### Worked solution: a target electron affinity among films with (100) faces

Problem: which of 12 films with (100) faces has an electron affinity of 1.127 eV, within 0.100 eV? I calculate the electron affinity with PBEsol in CP2K, one candidate at a time. All structures were first relaxed with r2SCAN, and I used them as they were. Here is the band gap of each candidate as known from earlier calculations.

| candidate | crystal structure | film | band gap (eV) |
|---|---|---|---|
| MgTaNbO6(100) | P-42_1m | 9.5 Å | 2.825 |
| Sr2ZrTiO6(100) | I4/m | 11.2 Å | 2.933 |
| In2O3(100) | C2/m | 11.6 Å | 0.667 |
| KLaTiO4(100) | P4/nmm | 5.7 Å | 2.354 |
| BaCdAsF(100) | P4/nmm | 8.8 Å | 0.895 |
| Sr2TaGaO6(100) | I4/m | 5.5 Å | 3.367 |
| Ga3As2P(100) | I-4m2 | 6.0 Å | 0.197 |
| Li2MgZrO4(100) | I-4m2 | 8.4 Å | 3.851 |
| Si2GeSnC2(100) | I-4m2 | 3.5 Å | 0.425 |
| GeSnO4(100) | I-4m2 | 7.8 Å | 1.494 |
| BaClF(100) | P4/nmm | 8.7 Å | 5.155 |
| BaSrCa2Sb2O(100) | I4mm | 9.6 Å | 0.501 |

I choose using a trend from earlier results for films with (100) faces: where the band gap is larger, the electron affinity is mostly smaller.

I begin with Sr2TaGaO6(100) and get an electron affinity of 1.543 eV.

The result is above the target. Next I try Li2MgZrO4(100), whose band gap is larger (3.851 eV), and obtain 1.621 eV.

The value for Li2MgZrO4(100) moved the wrong way. The band gap is clearly not the only thing that counts, and I continue. To bring the value down I need a larger band gap, so I calculate BaClF(100) (5.155 eV) and find 1.193 eV.

With this I have found the crystal for the target of 1.127 eV after three runs.